Among 15 crystals that contain aluminium, one with a shear modulus of 63.9 GPa, within 5.0 GPa, is wanted. Calculations with PET-OMAD-S in UPET treat one candidate at a time.

The following table gives the formation energy of the candidates. The values come from earlier calculations.

| candidate | formation energy (eV/atom) |
|---|---|
| LuAl2InAs4 (P4/mmm) | −0.358 |
| Ti4Al3Ga (Cmmm) | −0.438 |
| AlIn5N6 (P3m1) | −0.201 |
| AlInSe2 (C2/c) | −0.647 |
| Sc4Al2InN7 (Cm) | −1.485 |
| Nb6AlP (Pm-3) | −0.325 |
| Al2Ga2PN3 (Pmm2) | −0.748 |
| Sc4Al3N7 (C2/m) | −1.709 |
| Al2Ga3Sb4As (R3m) | −0.143 |
| Sc2Al2GaInN6 (C2) | −1.055 |
| Sc4AlN5 (R-3m) | −1.918 |
| AlTlSb2 (P-4m2) | 0.045 |
| AlRu (CsCl type) | −0.629 |
| BaAl4 (I4/mmm) | −0.220 |
| AlGa2InAs4 (Cm) | −0.299 |

Among crystals that contain aluminium, a higher formation energy has in earlier results mostly gone together with a lower shear modulus. The search draws on this tendency.

The search starts with Al2Ga3Sb4As. The result is 28.0 GPa.

The next candidate, AlRu, has a lower formation energy of −0.629 eV/atom, since the last result was too low. It gives 98.9 GPa.

The straight line through the previous two results points to a formation energy of about −0.389 eV/atom. The nearest candidate left is LuAl2InAs4, whose formation energy is −0.358 eV/atom. The result is 27.1 GPa.

A straight line through the last two results puts the target at a formation energy of about −0.497 eV/atom. Among the remaining candidates, Ti4Al3Ga comes nearest with −0.438 eV/atom, and it gives 62.6 GPa.

This meets the target of 63.9 GPa within the tolerance. The crystal sought has been found after four runs.